For Sr3Fe2CuO6 (P4/mmm), the question is which biaxial strain in the (001) plane brings the in-plane stress to 1.6 GPa, within 0.4 GPa. This is answered by calculations with PBEsol in the unnamed code. Runs are limited to -1.6, -0.8, +0.8 and +1.6 %, and no intermediate settings are available.

The first run, at -1.6 %, gives -4.1 GPa. So far the value is too low. It is known that more stretching needs more tensile stress. The search therefore moves to -0.8 %, which gives -2.5 GPa. A linear estimate from the last two results places the target near +1.25 %. We therefore run at +1.6 %, the closest available setting, and obtain 3.4 GPa. From the last two runs, a linear estimate puts the target at roughly +0.87 %. The run at +0.8 %, the nearest available setting, gives 1.7 GPa. This agrees with the target of 1.6 GPa within the tolerance, and the search ends after four runs.